Which pressure gives La2AuSi3Ge3 (Amm2) a mean nearest-neighbour distance of 2.550 Å? The tolerance is 0.001 Å. Runs with PBEsol in VASP settle this. Each run must use one of the settings 0, 1, 2 and 4 GPa.

The search starts at 1 GPa. The value there is 2.571 Å. It is known that pressure usually brings the atoms closer together. The value reached so far is too high. The next run therefore uses 2 GPa. Its result is 2.564 Å. Drawing a straight line through the last two results gives about 4.0 GPa. The closest setting available is 4 GPa. It yields 2.550 Å. The tolerance is met. The search is complete after three runs.

All runs described above appear in the following table. They are given in the order of execution.

```json
[
  {"pressure (GPa)": 1, "mean nearest-neighbour distance (Å)": 2.571},
  {"pressure (GPa)": 2, "mean nearest-neighbour distance (Å)": 2.564},
  {"pressure (GPa)": 4, "mean nearest-neighbour distance (Å)": 2.550}
]
```